Search log for WMoTe2Se2 (P3m1): which strain along [1-100] under uniaxial stress gives a minimum direct gap of 1.462 eV, with a tolerance of 0.005 eV? Each point is a GLLB-SC calculation in GPAW. For the structures, a prior PBE+D3(BJ) relaxation was used. Available settings for the runs: -2.4, -1.6, -0.8 and 0 %, and no others.

The search starts at -1.6 %, which gives 1.426 eV.

This falls short of the target, but a single result does not fix the direction, so the second calculation is placed at -2.4 %. It comes out at 1.461 eV.

That is within tolerance, so the search stops here.